### Choice of the biaxial strain in the (001) plane for a prescribed volume per atom of VCrWO6 (P-42_1m)

At which biaxial strain in the (001) plane does VCrWO6 (P-42_1m) attain a volume per atom of 10.41 Å³ (tolerance 0.02 Å³)? This is addressed with PBEsol calculations performed in VASP. Calculations are available only at the following settings: -1.2, 0, +1.2 and +2.4 %.

Starting at 0 %, the calculation returns 10.26 Å³. It is known that stretching a crystal usually gives it more volume. As the value so far is too low, the search moves to +1.2 %, which gives 10.40 Å³. The target of 10.41 Å³ is thus reached within tolerance after two runs.